The ionisation energy is to be calculated with PBE in CP2K 2026.2, one crystal at a time, until one of 9 films with (001) faces that contain silicon is found with a value of 5.03 eV, within 0.10 eV. The structures used here had been relaxed beforehand with a different method, PBEsol.

The band gap of each candidate is known from earlier calculations and is listed in the table below.

```
candidate          crystal structure                     film  band gap (eV)
Zr5Si5S4O16(001)                   –   13 Å, S at the surface            1.4
Si(001)                      diamond         10.9 Å, H-capped            1.2
Zr5Si5Se4O16(001)                  –  13 Å, Se at the surface            0.4
SiGeO4(001)                       C2                   19.0 Å            2.8
TiSiO4(001)                     P2/c                    4.5 Å            1.4
SiO2(001)                     rutile                    5.4 Å            4.3
ZrSiO4(001)                        –   13 Å, O at the surface            4.1
CaMgSi(001)                     Pnma                    4.1 Å            0.5
Al2SiO5(001)                    Cmcm                    4.5 Å            2.8
```

In earlier results for films with (001) faces that contain silicon, those with a larger band gap mostly also had a higher ionisation energy. This trend is used to decide which candidate to try next. Starting with Al2SiO5(001), the calculated ionisation energy is 5.14 eV. The value is too high. We move to a smaller band gap and take TiSiO4(001) (1.4 eV), which gives 5.86 eV. TiSiO4(001) takes the value further from the target, not closer, which shows that the band gap is only part of the picture. The search carries on. Since the value is too high, the next crystal should have a smaller band gap. The choice is CaMgSi(001), at 0.5 eV, and it yields 2.69 eV. The straight line through the two latest results reaches the target at a band gap near 1.2 eV, so Si(001), at 1.2 eV the nearest remaining choice, is calculated next. It gives 5.02 eV. This crystal is the one that was looked for, so the search ends here.